**TiSi4C5 (R3m): matching a target strain normal to the plane by adjusting the biaxial strain in the (11-20) plane**

For TiSi4C5 (R3m), we look for the biaxial strain in the (11-20) plane at which the strain normal to the plane comes to -0.424 % within 0.100 %. All runs use PBE and are done in VASP. Runs can be done at -2.4, -1.2, +1.2 and +2.4 %, but not at any setting in between or beyond.

Our starting point is -2.4 %, which gives 1.200 %. The value we have is too high, and we know that a crystal that is stretched in a plane usually gets thinner across it. That points us to +1.2 %. This run gives -0.461 %. That meets the target of -0.424 %. The search is complete after two runs. Interpolation between the runs places exactly -0.424 % at about +1.12 %.